The task is to find the biaxial strain in the (0001) plane that brings the volume per atom of TiMoN2 (P-6m2) to 9.518 Å³, within 0.007 Å³. Each run uses PBEsol in VASP. Only the settings -1.5, -1, -0.5 and 0 % are available for this search.

The search begins at 0 %, which yields 9.656 Å³.

The value so far is too high. Since stretching a crystal usually gives it more volume, the search moves to -0.5 %, which gives 9.609 Å³.

By a linear estimate from the last two runs, the target lies at about -1.47 %. At the nearest setting, -1.5 %, the result is 9.516 Å³.

With this result inside the tolerance, the search concludes after three runs.

All runs appear below in the sequence in which they were carried out.

\begin{tabular}{lr}
\hline
strain (\%) & volume per atom (Å³) \\
\hline
0 & 9.656 \\
-0.5 & 9.609 \\
-1.5 & 9.516 \\
\hline
\end{tabular}